We look for the strain along [100] under uniaxial stress that brings the uniaxial stress of In4SbAs3 (Cm) to 1.2 GPa, to within 0.1 GPa, with PBEsol calculations run in VASP. Only -1.6, -0.8, +0.8 and +1.6 % are available as settings for the runs.

The first run, at +0.8 %, gives 0.6 GPa. So far the result is too low, and more stretching needs more tensile stress. The search therefore moves to +1.6 % and obtains 1.2 GPa. That meets the target 1.2 GPa within the tolerance. Search complete after two runs.